Here is how I found the share of Nb replaced by Ta at which Nb2N (P-31m) has a lattice parameter c of 4.9619 Å, to within 0.0010 Å. All runs were done with PBE in VASP 6.6.1. I should add that I can only run the calculations at 0, 33.3, 66.7, 83.3 and 100 % and at nothing in between.

The first setting was 33.3 %, with a result of 4.9800 Å. It was too high, and without a second point I had no idea which way to go, so I ran 83.3 % as well, giving 4.9650 Å.

From a linear estimate based on the last two runs, the target should lie near 94 %, so I went to the nearest available setting, 100 %, and got 4.9593 Å. The search ended without a match. The target of 4.9619 Å lies between the results for the neighbouring settings 83.3 % and 100 %, but neither comes within the tolerance. 100 % is the closer one, giving 4.9593 Å. Interpolating linearly between the two, the target would be reached at about 92 %.